# Tuning the lattice parameter c of Zr (hcp) through the pressure

I wanted to find the pressure at which Zr (hcp) has a lattice parameter c of 5.06 Å (tolerance 0.01 Å), so I ran UPET with PET-OMAD-S at several settings. I can't choose the setting freely. The runs can be done at 0, 2, 4 and 8 GPa and at no other values.

My first run, at 0 GPa, gave 5.11 Å.
The value so far was too high. Since pressure usually shortens the lattice parameters, I knew which side to go to, and the next run at 4 GPa gave 5.06 Å.
Close enough to the target, so I stopped here.